## Computational screening of crystals of space group R-3m that contain boron by longitudinal speed of sound

We seek, among 13 crystals of space group R-3m that contain boron, a crystal whose longitudinal speed of sound equals 11.4 km/s to within 0.1 km/s. Each candidate is computed in turn with PBEsol in VASP 6.6.1. For every candidate, mean atomic mass is known in advance:

| candidate | mean atomic mass (u) |
|---|---|
| Y2MgB6 | 29.66 |
| Ti2AlB6 | 20.84 |
| LuY2B6 | 46.40 |
| HfNbB2 | 73.25 |
| ZrTa2B6 | 57.55 |
| NbMo2B6 | 38.85 |
| Ti2MoB6 | 28.50 |
| ZrNb2B6 | 37.99 |
| TiAl2B6 | 18.52 |
| Mg2HfB6 | 32.44 |
| Lu2YB6 | 55.97 |
| TiMo2B6 | 33.85 |
| ZrV2B6 | 28.66 |

The choice of candidates relies on a trend from earlier results for crystals of space group R-3m that contain boron: a higher mean atomic mass mostly goes with a lower longitudinal speed of sound.

1. We begin with NbMo2B6, obtaining 8.5 km/s.
2. Next is Ti2AlB6, whose mean atomic mass of 20.84 u is lower. Its result is 11.4 km/s.

Since this agrees with the target of 11.4 km/s, the search ends with this crystal.